Finding the biaxial strain in the (0001) plane that gives SiGe9 (R3m) a target mean nearest-neighbour distance

Target: a mean nearest-neighbour distance of 2.434 Å ± 0.001 Å for SiGe9 (R3m). The setting varied is biaxial strain in the (0001) plane, and each run is a PBEsol calculation in VASP 6.6.1. The available settings are limited to -1.5, -1, -0.5 and 0 %.

The search begins at 0 %, which yields 2.436 Å. The value so far is too high. Since stretching a crystal usually moves its atoms apart, the next run used -1 %, which gave 2.422 Å. The target falls between -1 % and 0 %. A run at -0.5 %, within that range, returns 2.429 Å. Neither -0.5 % nor 0 % gives a result within the tolerance, although 2.434 Å lies between them. Of the two, 0 % is nearer, with 2.436 Å. A linear estimate between the two results puts the target at about -0.14 %.

The table below lists every run described above, in the order in which they were carried out.

```
strain (%)	mean nearest-neighbour distance (Å)
0	2.436
-1	2.422
-0.5	2.429
```